At what pressure does Y (hcp) reach a c-axis Drude plasma energy of 5.4 eV, to within 0.1 eV? I run PBE calculations in Quantum ESPRESSO to answer that. Keep in mind that the setup allows 0, 2, 4 and 8 GPa and nothing else.

Starting at 0 GPa, I get a value of 5.0 eV.

A value below the target came from the very first run, which used an extreme setting. Only the settings on the opposite side are left, and 2 GPa is tried next, giving 5.2 eV.

The linear estimate from the last two runs puts the target at about 4.0 GPa. At 4 GPa, the closest setting I can use, the value is 5.4 eV.

That is within the tolerance, and the search stops here.